The aim was a mean nearest-neighbour distance of 2.4999 Å for MoSe2 (P6_3/mmc), within 0.0008 Å, by adjusting the biaxial strain in the (0001) plane. All runs were LDA calculations in CP2K. Bear in mind that the only settings available for runs are -2.25, -1.5, -0.75 and 0 %.

I started at −0.75 %, which gave 2.5063 Å. So far the value had come out too high. As stretching a crystal usually moves its atoms apart, the sensible next step was −1.5 %, and that run gave 2.5020 Å. That was the right direction but not far enough. Continuing to −2.25 % gave 2.4979 Å. So the search ends without a match. The target, 2.4999 Å, falls between the results for the neighbouring settings −2.25 % and −1.5 %, and neither is within the tolerance. The closest result is 2.4979 Å, for −2.25 %. On a straight line between the two, the target would be met at about −1.88 %.